Target: a shear modulus of 23 GPa, within 1 GPa, among 13 crystals of space group P-3m1 that contain cobalt. Each candidate is calculated with SevenNet-0 in SevenNet, one after the other.

The table below collects the volume per atom of all candidates, as obtained in earlier calculations.

```
candidate,volume per atom (Å³)
Al3CoRh2,13.02
Na2CrCoO4,10.70
Al6Co2NiRu3,12.70
Co2NiRu3,12.11
Co2Rh,12.10
CoNiAsP,13.10
Na2GaCoO4,10.62
AlCoCu2,12.36
Co2PdSi6,13.93
In2Co3,15.96
Al6Co2Ni,14.93
AlCoRh2,13.13
MnFe3Co2,10.79
```

Among crystals of space group P-3m1 that contain cobalt, a larger volume per atom mostly goes with a lower shear modulus, according to earlier results. This guides the choice of candidates.

The first run, for Al6Co2NiRu3, yields a shear modulus of 52 GPa. The result is too high, so the next candidate has a larger volume per atom: In2Co3, with 15.96 Å³. It gives 23 GPa. This crystal is the one that was looked for, and the search ends after two runs.